# Mean nearest-neighbour distance of Ga4As3P (P-43m) and the share of As replaced by Sb required for a given value

At what share of As replaced by Sb does the mean nearest-neighbour distance of Ga4As3P (P-43m) reach 2.4964 Å, within 0.0070 Å? Calculations with PBE in Quantum ESPRESSO are used to answer this. The available runs are limited to the settings 0, 33.3, 66.7 and 100 %.

The search begins at 0 %, which gives 2.4382 Å. The search began at the end of the range. That first value was too low. So the remaining settings all lie on one side. Next comes 33.3 %, which gives 2.4739 Å. From the last two runs, a linear estimate puts the target at about 54 %. At 66.7 %, the nearest setting to this, the result is 2.5093 Å. The target of 2.4964 Å lies between the results for 33.3 % and 66.7 %, which are neighbouring settings, but neither falls within the tolerance. The closer of the two is 66.7 %, at 2.5093 Å. A linear interpolation between them reaches the target at about 55 %.